We searched for the strain along [0001] under uniaxial stress that brought the density of Ga2CS (R3m) to 4.576 g/cm³, to within 0.007 g/cm³, using MS2 calculations in GPAW 26.7.0. Only a fixed set of settings was available for the simulations: -2, -1, 0, +1 and +2 %.

The initial run was made at 0 % and gave 4.650 g/cm³. With the current value too high, the search drew on a basic fact: stretching a crystal usually lowers its density. Following it, the next run was made at +2 % and gave 4.579 g/cm³. This matched 4.576 g/cm³ closely enough, and the search was complete.